## Locating the pressure at which ZnTe (P6_422) reaches a target effective hole mass

ZnTe (P6_422): the pressure is sought at which the effective hole mass equals 0.164 mₑ within 0.007 mₑ. Runs use PBEsol in GPAW 26.7.0. Runs are available only at 0, 2, 4, 6 and 8 GPa.

At 0 GPa the result is 0.105 mₑ. The first run used the setting at one end of the range, and its value came out too low. That leaves only the settings on one side, so 2 GPa is tried next. It gives 0.136 mₑ. From a straight line through the two latest results, the target is expected near 3.8 GPa. At 4 GPa, the nearest setting available, the result is 0.163 mₑ. The result lies within tolerance. Total: three runs.